**Candidates among crystals that contain chlorine for a required minimum direct gap**

A minimum direct gap of 5.6 eV, to within 0.2 eV, is sought among 12 crystals that contain chlorine. One candidate at a time is calculated with PBE in GPAW. Prior to these calculations, all structures were relaxed using PBEsol. The mean atomic mass of each candidate is already known and is listed below.

```
candidate       structure  mean atomic mass (u)
Cs2Ge2Br3Cl3         P4mm                    76
KClO3              P2_1/m                    25
Na2ClF             P4/mmm                    25
Rb2Ge2Br3Cl3        P-4m2                    66
BaSnPCl               R3m                    81
Ag5Br2Cl3            Immm                    81
KYCd2Cl8               Cm                    53
Cu4BrCl3             P3m1                    55
Na5Br2Cl3            Immm                    38
LiAg2BrCl2           P3m1                    62
CuCl          zinc blende                    49
K5Br2Cl3             Immm                    46
```

Earlier results for crystals that contain chlorine show that a higher mean atomic mass mostly goes with a smaller minimum direct gap. This is used to guide the choice of candidates. A first calculation is made for K5Br2Cl3, giving 4.7 eV. Too low a value calls for a lower mean atomic mass, and Na5Br2Cl3, with 38 u, is calculated next, yielding 4.4 eV. For Na5Br2Cl3, the rule of thumb fails, as the result departs from the target. Other factors besides the mean atomic mass must play a part, and the search proceeds. As the value lies below the target, KClO3 is selected, having a lower mean atomic mass of 25 u. It gives 5.6 eV. This is the crystal that was sought, and the search ends after three runs.